**Biaxial strain in the (100) plane and the band gap of HfPtSe4 (C2/m)**

Sought here is the biaxial strain in the (100) plane at which HfPtSe4 (C2/m) attains a band gap of 0.425 eV, within 0.008 eV, as calculated with HSEsol in VASP 6.6.1. With r2SCAN+rVV10, the crystal structures had been relaxed prior to the calculations reported here. At present, runs can be set up at -2, -1, 0, +1 and +2 % only.

A first run at 0 % results in 0.483 eV. The result exceeds the target. To find which way to move, a second run is made at -2 %, with 0.368 eV.

From a linear estimate through the last two runs, the target lies at about -1.0 %. The closest setting, -1 %, gives 0.427 eV. The target of 0.425 eV is met within the tolerance, and no further runs are needed.